We search 14 crystals that contain barium for a band gap of 3.1 eV, within 0.2 eV, calculating one candidate after another with PBE in CP2K.

This table gives the known mean atomic mass for every candidate.

```json
[
  {"candidate": "Ba2ZrVS6", "structure": "P-3m1", "mean atomic mass (u)": 61},
  {"candidate": "BaZrAg2Te4", "structure": "Cmm2", "mean atomic mass (u)": 119},
  {"candidate": "Ba2ScSbO6", "structure": "Fm-3m", "mean atomic mass (u)": 54},
  {"candidate": "BaSrV2S6", "structure": "P-6m2", "mean atomic mass (u)": 52},
  {"candidate": "BaLiGaF6", "structure": "P-31c", "mean atomic mass (u)": 36},
  {"candidate": "BaCaTi2O6", "structure": "Amm2", "mean atomic mass (u)": 37},
  {"candidate": "Ba2ZrTiO6", "structure": "Amm2", "mean atomic mass (u)": 51},
  {"candidate": "BaZr2PbO6", "structure": "P4/mmm", "mean atomic mass (u)": 62},
  {"candidate": "BaPbO2", "structure": "P4/mmm", "mean atomic mass (u)": 94},
  {"candidate": "BaSrNbO4", "structure": "I4mm", "mean atomic mass (u)": 55},
  {"candidate": "BaHfFe2O6", "structure": "R3", "mean atomic mass (u)": 52},
  {"candidate": "BaZrO2F2", "structure": "R3m", "mean atomic mass (u)": 50},
  {"candidate": "BaHf3O6", "structure": "R3m", "mean atomic mass (u)": 77},
  {"candidate": "BaZrAu2Se4", "structure": "Imm2", "mean atomic mass (u)": 117}
]
```

In earlier results for crystals that contain barium, the band gap was mostly smaller where the mean atomic mass was higher. This tells us which candidate to try next.

1. The first calculation, for BaZrAg2Te4, gives a band gap of 1.3 eV.
2. That is too low, so the next pick has a lower mean atomic mass: BaPbO2, at 94 u. It gives 0.7 eV.
3. Against the rule of thumb, BaPbO2 landed further from the target. The mean atomic mass clearly is not the whole story, so we keep going. Since that is too low, we choose BaZr2PbO6, with a lower mean atomic mass of 62 u, and obtain 3.3 eV.

That is close enough to 3.1 eV. This crystal is the answer, and the search took three runs.